**Picking a crystal by its maximum zone-centre phonon frequency without LO shift from crystals of space group R-3m**

Using PET-MAD-S 1.6 in UPET 0.3.1, I calculate the maximum zone-centre phonon frequency without LO shift of 14 crystals of space group R-3m one by one until one comes to 199.3 cm⁻¹, within 20.0 cm⁻¹.

The table below lists the volume per atom of each candidate, taken from earlier calculations.

```
candidate   volume per atom (Å³)
TiV                        15.47
Ca4Li2CdHg                 28.02
Zn2Ag3                     16.23
Ni3Sn2P2                   15.56
Ga4Br7                     32.26
TiSiN2                      8.57
Mg4SiGe                    21.30
Hf5CN4                     11.82
NaInH4                     11.20
Cs2ClF                     33.88
NaLuS2                     21.53
HfNb4C2N3                  11.23
Ta4MoC5                    10.95
LiAg4Sb2                   20.36
```

For crystals of space group R-3m, a larger volume per atom has mostly gone with a lower maximum zone-centre phonon frequency without LO shift in earlier results, and this guides my choice.

1. I start with TiSiN2. The calculation gives 779.9 cm⁻¹.
2. I need a lower value, so I go to a crystal with a larger volume per atom. For NaLuS2, with 21.53 Å³, I get 289.8 cm⁻¹.
3. This is too high, so I take a crystal with a larger volume per atom next: Ga4Br7, whose volume per atom is 32.26 Å³. It gives 284.0 cm⁻¹.
4. The result is above the target. I therefore choose Cs2ClF, with a larger volume per atom of 33.88 Å³, and get 180.4 cm⁻¹.

That fits 199.3 cm⁻¹ within the tolerance, and the search ends after four runs.